**Biaxial strain in the (100) plane needed for the target mean nearest-neighbour distance of HfO2 (P2_1/c)**

This report tracks a search for the biaxial strain in the (100) plane that brings the mean nearest-neighbour distance of HfO2 (P2_1/c) to 2.0774 Å within 0.0005 Å, using MACE-MPA-0 in MACE. Calculations can be run at -1.5, -1, -0.5 and 0 % and at no other settings.

At 0 %, the first run gives 2.0804 Å. It is known that stretching a crystal usually moves its atoms apart. With the value too high, the next setting is −1 %, and it gives 2.0739 Å. The last two runs, joined by a straight line, point to about −0.46 %. The nearest setting available is −0.5 %, which gives 2.0772 Å. The result meets the target of 2.0774 Å within tolerance, and the search is complete.

All runs described above, in the order made:

| strain (%) | mean nearest-neighbour distance (Å) |
|---|---|
| 0 | 2.0804 |
| −1 | 2.0739 |
| −0.5 | 2.0772 |